A target formation energy among crystals of space group C2/m

This search runs through 12 crystals of space group C2/m one by one. It stops at a formation energy of -1.61 eV/atom, within 0.06 eV/atom. All calculations use PET-MAD-S 1.6 in UPET. The table lists the mean nearest-neighbour distance for each candidate. The values come from earlier calculations.

```
candidate    mean nearest-neighbour distance (Å)
Ta3Nb2C5                                  2.2186
PdPt4                                     2.7577
Tl2BiSbTe4                                3.1912
CdHg4Te3Se2                               2.9142
Sn2Te5                                    2.8801
NaY2ScS4                                  2.6922
Zr4Nb3N7                                  2.2172
Y6GaInN8                                  2.3625
W5Se8                                     2.5135
Sr2Ta2GaIr4                               2.6702
Ba2BiSbS6                                 2.6607
Sc3InN4                                   2.2230
```

The choice is guided by earlier results for crystals of space group C2/m. There, a larger mean nearest-neighbour distance usually means a higher formation energy.

The opening candidate, W5Se8, yields -0.38 eV/atom.

The result exceeds the target. So the search moves to a smaller mean nearest-neighbour distance, picking Zr4Nb3N7 (2.2172 Å). The result is -1.61 eV/atom.

This crystal meets the target of -1.61 eV/atom. The search stops.